Goal: a formation energy of -0.0192 eV/atom for AgTe3 (Im-3m), within 0.0050 eV/atom, by varying the share of Te replaced by Se. All runs use MACE-MPA-0 in MACE. The available settings are 0, 33.3, 66.7 and 100 %. Runs at other settings are not possible.

A first run at 100 % yields 0.0314 eV/atom. The value from the first run, made at an end of the range, is too high. The settings left all lie on one side. The next run uses 66.7 % and yields -0.0167 eV/atom. With this result inside the tolerance, the search for -0.0192 eV/atom is complete.